### Locating a crystal with a given minimum direct gap among crystals that contain calcium

Which of 13 crystals that contain calcium has a minimum direct gap of 2.7 eV, to within 0.1 eV? The minimum direct gap is calculated for one candidate at a time, with optB88-vdW in VASP. The geometries come from an earlier relaxation with PBEsol.

The mean atomic mass needs no calculation, as it is known for all candidates. It is shown in the table below.

```
candidate,structure,mean atomic mass (u)
Ca2LaNbO6,Fm-3m,40.8
CaTi2PbO6,Pmm2,43.9
BaCaTi2O6,Pmm2,36.9
Ca2ZrSnO6,I4/m,38.6
CaSnPbCl6,P312,64.3
CaSnO3,R-3,41.4
CaTi2SnO6,Pmm2,35.1
SrCa3O4,C2/m,34.0
SrCaTi2O6,P4/mmm,31.9
Ca3BN3,P4/mmm,24.7
SrCaHf2O6,P4/mmm,58.1
BaCaTi2O6,P4/mmm,36.9
SrCaZr2O6,P4/mmm,40.6
```

Previous work on crystals that contain calcium shows that a higher mean atomic mass mostly comes with a larger minimum direct gap, which gives us a sensible order in which to try the candidates.

The search begins with CaSnPbCl6, for which the result is 2.9 eV. The result is above the target, so we move to a crystal with a lower mean atomic mass. We choose SrCaHf2O6 (58.1 u), which gives 3.8 eV. Against expectation, the result for SrCaHf2O6 is further from the target. This shows that the mean atomic mass alone does not determine the outcome. We continue the search. To bring the value down, we pick a crystal with a lower mean atomic mass: CaTi2PbO6, at 43.9 u. This gives 2.7 eV. As this falls within the tolerance, the search ends with this crystal, after three runs in total.